Using UPET and PET-OMAD-S, the bulk modulus is calculated for candidates from a set of 13 crystals of the Cu3Au type, one at a time, until a value within 8.0 GPa of 218.3 GPa is found.

Table: mean nearest-neighbour distance of each candidate, taken from earlier calculations.

| candidate | mean nearest-neighbour distance (Å) |
|---|---|
| TiRh3 | 2.685 |
| HfRh3 | 2.751 |
| VZn3 | 2.658 |
| CuMo3 | 2.723 |
| Al3Ag | 2.848 |
| TaIr3 | 2.745 |
| SrBi3 | 3.523 |
| Au3As | 2.909 |
| HfAl3 | 2.868 |
| LaTl3 | 3.398 |
| InPt3 | 2.822 |
| ZrRh3 | 2.758 |
| AuPt3 | 2.796 |

Selection rule, valid for crystals of the Cu3Au type: a larger mean nearest-neighbour distance mostly indicates a lower bulk modulus, according to earlier results.

Starting with InPt3, the calculation yields a bulk modulus of 202.9 GPa. Below target. Selecting a smaller mean nearest-neighbour distance: ZrRh3, mean nearest-neighbour distance 2.758 Å, result 212.3 GPa. The value lies within the tolerance around the target of 218.3 GPa, so this crystal is the one sought.